The aim is to find the pressure at which the mean nearest-neighbour distance of ZrTiGe2O6 (P4/mmm) comes to 2.0920 Å, within 0.0010 Å. Calculations with PBEsol in VASP are used for this. Runs can be carried out at the following settings only: 0, 2, 4, 6 and 8 GPa.

At 0 GPa, the first calculation yields 2.0949 Å. The value obtained is too high. Physically, pressure usually brings the atoms closer together. The search accordingly proceeds to 4 GPa, with a result of 2.0823 Å.

The target is bracketed by 0 GPa and 4 GPa. A run at 2 GPa, which lies between them, gives 2.0885 Å. Since 0 GPa and 2 GPa are neighbours among the available settings and bracket the target of 2.0920 Å without either meeting the tolerance, no suitable setting exists. The better of the pair is 0 GPa, which gives 2.0949 Å. A linear fit between the two results puts the crossing at about 0.9 GPa.